**Finding the strain along [010] under uniaxial stress that gives Sc5InN6 (P2/m) a target density**

Calculations with PBE in the unnamed plane-wave code are used to find out at which strain along [010] under uniaxial stress the density of Sc5InN6 (P2/m) equals 5.020 g/cm³, to within 0.006 g/cm³. No run can be made at settings other than -2, -1, 0, +1 and +2 %.

The search starts at +2 %, where the result is 4.933 g/cm³. A result that is too low can be corrected with a known relation, namely that stretching a crystal usually lowers its density. Following it, the search continues at +1 %, which gives 4.963 g/cm³.

From the last two runs, a linear estimate puts the target at about −0.9 %. The run is made at −1 %, the nearest available setting, and gives 5.023 g/cm³. This result is within the tolerance, so the search ends here.

The table below lists every run described above, in the order in which it was made.

| strain (%) | density (g/cm³) |
|---|---|
| 2 | 4.933 |
| 1 | 4.963 |
| −1 | 5.023 |